# Target maximum zone-centre phonon frequency without LO shift: a search through crystals of two elements

Target: a maximum zone-centre phonon frequency without LO shift of 838.19 cm⁻¹, within 10.00 cm⁻¹. Candidates: 14 crystals of two elements. Each is calculated in turn with r2SCAN in VASP.

Earlier calculations give the mean nearest-neighbour distance for every candidate. The table lists them.

```
candidate,structure,mean nearest-neighbour distance (Å)
NiGe,Pnma,2.3245
GaN,R-3m,1.7551
Ti3Cu,Cu3Au type,2.8023
VSe,WC type,2.5100
CuRu,P4/mmm,2.5345
TiSn,P6_3/mmc,2.7207
ZrMo2,cubic Laves,2.8416
TiGe,rock salt,2.5881
In2Ag,antifluorite,2.8658
GaAg,CsCl type,2.8276
TiGa,P4/mmm,2.7982
Rb3Sb,P6_3/mmc,3.7132
NbSi,Cmmm,2.5899
PtBi,NiAs type,2.8270
```

Earlier results cover crystals of two elements. Within this group, the maximum zone-centre phonon frequency without LO shift is mostly lower when the mean nearest-neighbour distance is larger. This trend guides the next choice.

First, NiGe is tried. Its maximum zone-centre phonon frequency without LO shift is 279.07 cm⁻¹.

The result falls short. The search moves to a smaller mean nearest-neighbour distance. The candidate is GaN, at 1.7551 Å. The result is 842.81 cm⁻¹.

This crystal matches the target of 838.19 cm⁻¹. The search is complete after two runs.